We searched 9 crystals of three elements for a longitudinal speed of sound of 3.226 km/s within 0.100 km/s, running PET-OMat-S in UPET on one candidate at a time. Values of volume per atom for all candidates were already available from earlier calculations:

| candidate | volume per atom (Å³) |
|---|---|
| Al3PN2 (P3m1) | 13.4 |
| TiV3W8 (P-4m2) | 17.0 |
| La2CdCu (P4/mmm) | 27.4 |
| TiRuS4 (Cmmm) | 18.7 |
| ZrTi2N3 (C2/m) | 10.5 |
| AlRu2Mo (Heusler) | 14.2 |
| Ta3WN4 (P-6m2) | 10.8 |
| Al3Ga3Fe2 (P2/m) | 15.9 |
| Ta3Nb2C5 (C2/m) | 11.3 |

We relied on a trend seen earlier for crystals of three elements, where those with a larger volume per atom mostly had a lower longitudinal speed of sound.

We started with Ta3Nb2C5, which gave 6.799 km/s.

Too high: the next choice was La2CdCu, whose volume per atom was larger at 27.4 Å³. The result was 3.207 km/s.

This crystal was the one sought, which ended the search.